Which of these 12 crystals that contain selenium has a band gap of 3.711 eV, within 0.100 eV? We calculate the band gap one candidate at a time, using HSE06@PBE in GPAW. Geometry relaxation was done with a different method, r2SCAN, before these calculations.

Candidates and their known mean atomic mass:

| candidate | mean atomic mass (u) |
|---|---|
| Cd4Te2SeS (P3m1) | 102.0 |
| ZnIn2Se4 (Aem2) | 87.3 |
| MgZn2TeSe2 (Cmc2_1) | 73.4 |
| Rb2Li2SeS (P4mm) | 49.3 |
| SiGeSn2Se4S4 (C2) | 65.2 |
| Li2Se (antifluorite) | 31.0 |
| Cd2TeSe (Cm) | 107.8 |
| Ga4SnSe7 (Pc) | 79.2 |
| BeCd4Te3Se2 (Cm) | 99.9 |
| SrMgSe2 (P4/mmm) | 67.5 |
| Zn2Hg2SeS3 (P3m1) | 88.4 |
| Pb3Te2Se (P-3m1) | 159.3 |

In earlier results for crystals that contain selenium, mean atomic mass and band gap mostly move in opposite directions. A higher mean atomic mass points to a smaller band gap. The next candidate is picked on that basis.

1. First candidate: BeCd4Te3Se2. Its band gap is 1.323 eV.
2. The result is below target. We move to a lower mean atomic mass and pick Li2Se (31.0 u). Result: 3.780 eV.

This is the crystal in question, and the search is done.